Selecting from crystals of space group I4/mmm by density

The aim is to find which of 10 crystals of space group I4/mmm has a density of 5.220 g/cm³, to within 0.200 g/cm³. The density is calculated for one candidate at a time with PW91 in SIESTA.

For each candidate, the mean atomic mass is known in advance:

| candidate | mean atomic mass (u) |
|---|---|
| SrAl4 | 39.11 |
| HfTi2N3 | 52.71 |
| BaHg2P2 | 120.09 |
| MgReBiSb | 135.31 |
| BaZn2P2 | 66.01 |
| Cs2HgPdI6 | 133.42 |
| Nb2O5 | 37.97 |
| Ta2O5 | 63.13 |
| Rb2HgF4 | 63.93 |
| V2O5 | 25.98 |

The choice is guided by earlier results for crystals of space group I4/mmm: in these, the density is mostly higher where the mean atomic mass is higher.

The search starts with Nb2O5, which gives 3.272 g/cm³. As the result is too low, the search moves to a higher mean atomic mass, choosing BaZn2P2 (66.01 u). This gives 5.164 g/cm³. That matches the target of 5.220 g/cm³, and the search stops after two runs.